Which of 14 crystals that contain oxygen has a transverse speed of sound of 3.686 km/s, within 0.070 km/s? We calculated the transverse speed of sound with optB88-vdW in CP2K 2026.2, one candidate at a time.

Earlier calculations give the mean nearest-neighbour distance of every candidate. These values are listed below.

```
candidate,mean nearest-neighbour distance (Å)
SnPbO3 (cubic perovskite),2.24
PbZrO3 (cubic perovskite),2.27
SrTiO3 (cubic perovskite),2.13
BaTiO3 (cubic perovskite),2.18
ReO3 (ReO3 type),1.88
OsO3 (ReO3 type),1.88
SrSnO3 (cubic perovskite),2.23
BaSnO3 (cubic perovskite),2.28
MgSnO3 (cubic perovskite),2.18
CaSnO3 (cubic perovskite),2.20
PbTiO3 (cubic perovskite),2.15
HfPbO3 (cubic perovskite),2.24
CaTiO3 (cubic perovskite),2.10
Ba2TiSnO6 (Fm-3m),2.19
```

We guided the choice by a trend seen in earlier results for crystals that contain oxygen. Those with a larger mean nearest-neighbour distance mostly show a lower transverse speed of sound. The first candidate is ReO3. Its transverse speed of sound is 4.194 km/s. The result exceeds the target. CaTiO3, with its larger mean nearest-neighbour distance of 2.10 Å, gives 5.254 km/s. CaTiO3 does not follow the rule of thumb, since its result lies further from the target. The mean nearest-neighbour distance is not the only factor. To lower the result, we chose BaSnO3, whose mean nearest-neighbour distance is larger (2.28 Å). This gives 3.675 km/s. Its value matches 3.686 km/s within the tolerance, so this crystal is the one we looked for.